## Search among films with (010) faces for a target electron affinity

Starting from 11 films with (010) faces, candidates were calculated one by one with PBE+D3(BJ) in CP2K 2026.2 to find one with an electron affinity of 4.371 eV, within 0.060 eV. Relaxed structures were taken from prior PBEsol calculations.

For each candidate, the band gap from earlier calculations is given here.

| candidate | crystal structure | film | band gap (eV) |
|---|---|---|---|
| GeSnO4(010) | Cmmm | 13.1 Å | 0.9 |
| AgBi2S3Br(010) | P2_1/m | 8.0 Å | 0.9 |
| AlInP2(010) | Cm | 8.0 Å | 1.9 |
| Al2InP3(010) | Imm2 | 5.9 Å | 0.4 |
| Hg5Te4Se(010) | Cm | 9.1 Å | 0.7 |
| AlGaInP3(010) | Imm2 | 4.0 Å | 1.7 |
| In2CuAuO4(010) | C2/m | 5.0 Å | 0.2 |
| Ga3AsP2(010) | Cm | 11.7 Å | 1.1 |
| Mg5ZnO6(010) | Cmmm | 19.0 Å | 2.4 |
| MgCd3O4(010) | Amm2 | 13.0 Å | 0.6 |
| Zn2SeS(010) | Pmc2_1 | 6.7 Å | 1.9 |

Earlier results for films with (010) faces showed that those with a larger band gap mostly had a smaller electron affinity. This guided the choice of candidates.

First, Ga3AsP2(010) was calculated, giving 4.126 eV. To raise the value, a smaller band gap was needed. AgBi2S3Br(010), with a band gap of 0.9 eV, came next and gave 4.375 eV. With this, the crystal matching 4.371 eV had been found, after two runs.